## Which of the crystals that contain cobalt has the minimum optical phonon frequency I want?

Which of 12 crystals that contain cobalt has a minimum optical phonon frequency of 129.2 cm⁻¹, within 5.0 cm⁻¹? I calculated the minimum optical phonon frequency with PET-OMat-S in UPET, one candidate at a time. For each candidate, the bulk modulus is known from earlier calculations. Here are the values.

| candidate | structure | bulk modulus (GPa) |
|---|---|---|
| AlCoPt2 | R3m | 185.90 |
| TiCo2MoSi2 | Pmc2_1 | 207.88 |
| Y3Hf3CoHg2 | Amm2 | 66.52 |
| CrFeCo2P2 | P-62m | 185.65 |
| Co2CuAuSn2 | P-3m1 | 131.38 |
| Al2CoNi5 | I4/mmm | 179.51 |
| Mn2FeCo | F-43m | 172.75 |
| Mg2Co3Ni3C2 | Pmmm | 185.16 |
| Al8Co3Cu3Rh2 | Pmm2 | 150.23 |
| FeCo8Ni | P3m1 | 136.45 |
| CoCu5 | R-3m | 107.05 |
| TiCo3Rh3Mo | P4mm | 219.69 |

Among crystals that contain cobalt, earlier results suggest that a higher bulk modulus mostly goes with a higher minimum optical phonon frequency. That gave me a way to choose.

The search opens with Co2CuAuSn2, whose minimum optical phonon frequency turns out to be 67.8 cm⁻¹. That is too low, so next comes a crystal with a higher bulk modulus: Al2CoNi5, with 179.51 GPa. It gives 131.6 cm⁻¹. With this, the search is over: this crystal is the one I was after.